## Searching among crystals of space group Cmmm that contain iodine for a target band gap

We search among 9 crystals of space group Cmmm that contain iodine for a crystal with a band gap of 0.91 eV, within 0.20 eV. We calculate the band gap for one candidate at a time with PBEsol in GPAW.

The following table collects the volume per atom of each candidate as obtained in earlier calculations.

| candidate | volume per atom (Å³) |
|---|---|
| Ag6ICl5 | 21.5 |
| Li6ICl5 | 18.2 |
| TlBiI4 | 45.9 |
| Cs3I2Br | 43.5 |
| Li6IBrCl4 | 18.8 |
| InTl2I3 | 34.9 |
| TlSbI4 | 44.3 |
| TlAsI4 | 40.5 |
| K6ICl5 | 32.5 |

The choice of candidates follows a trend seen in earlier results for crystals of space group Cmmm that contain iodine. In these, a larger volume per atom usually comes with a smaller band gap.

Our first calculation, for Li6ICl5, gives 5.38 eV.

The value exceeds the target. We therefore choose TlAsI4, whose volume per atom is larger at 40.5 Å³, and obtain 0.26 eV.

A linear estimate from the last two results places the target near a volume per atom of 37.7 Å³. The nearest remaining candidate, InTl2I3 with 34.9 Å³, yields 0.80 eV.

With this result inside the tolerance, the search identifies this crystal and concludes after three runs.